**A target transverse speed of sound in crystals that contain antimony**

The goal: among 9 crystals that contain antimony, find a transverse speed of sound of 2.033 km/s. Within 0.040 km/s is fine. The transverse speed of sound comes from PET-MAD-S 1.6, run in UPET, candidate by candidate.

Here is what earlier calculations give for the volume per atom of each candidate.

| candidate | volume per atom (Å³) |
|---|---|
| GaIn2Sb2As (C2/m) | 24.874 |
| LiCu2SbS4 (I-42m) | 20.110 |
| AlGa2In3Sb6 (Cm) | 31.977 |
| Cd2Sn2Bi3Sb (C2) | 37.325 |
| B4SbAsP2 (Cm) | 13.655 |
| K8Sb5P (Cm) | 38.239 |
| GaIn2Sb3 (P3m1) | 33.017 |
| Al2GaSb2P (Cm) | 25.966 |
| In2SbP (P4/mmm) | 24.616 |

In crystals that contain antimony, earlier results link the two the other way round. A larger volume per atom mostly means a lower transverse speed of sound. We let that steer the choice.

1. The first run is Al2GaSb2P, and it gives 2.843 km/s.
2. The value is too high, so we move to a larger volume per atom. We take AlGa2In3Sb6 (31.977 Å³) and get 2.111 km/s.
3. Linear estimate: a volume per atom of about 32.618 Å³. Closest remaining: GaIn2Sb3, at 33.017 Å³. Value: 2.036 km/s.

That is close enough to 2.033 km/s. We are done after three runs.